### Screening films that contain aluminium for a given ionisation energy

The task is to find, among 10 films that contain aluminium, one with an ionisation energy within 0.1 eV of 8.1 eV. Each candidate requires a separate HSE06 calculation in VASP. The atomic positions and cell shapes come from an earlier relaxation with LDA.

Earlier calculations give the following values of band gap for the candidates.

```
candidate         crystal structure    film  band gap (eV)
AlGaPN(11-20)                  P3m1   8.6 Å            2.1
AlSb(110)               zinc blende  15.2 Å            1.1
NbAlO4(010)                    Cmmm   9.7 Å            2.9
AlGaSbAs(11-20)                P3m1   8.3 Å            1.6
ScAlN2(11-20)                 P-6m2   7.0 Å            2.1
Al2SbAs(11-20)                  R3m  10.4 Å            1.1
GaAlAs2(11-20)                  R3m  10.0 Å            1.4
Al2PN(11-20)                   P3m1   5.2 Å            2.4
Al3GaAsP3(11-20)                R3m   3.9 Å            2.8
AlP(110)                zinc blende   7.7 Å            2.1
```

Among films that contain aluminium, a larger band gap has in earlier results mostly gone with a higher ionisation energy. The choice of candidates follows this rule.

Run 1: AlSb(110), 5.3 eV. Since the value lies below the target, Al3GaAsP3(11-20) is chosen for its larger band gap of 2.8 eV. It yields 6.3 eV. The value is below the target, which calls for a larger band gap. NbAlO4(010), at 2.9 eV, gives 8.1 eV. With this result the crystal matches the target of 8.1 eV within the tolerance, and the search stops.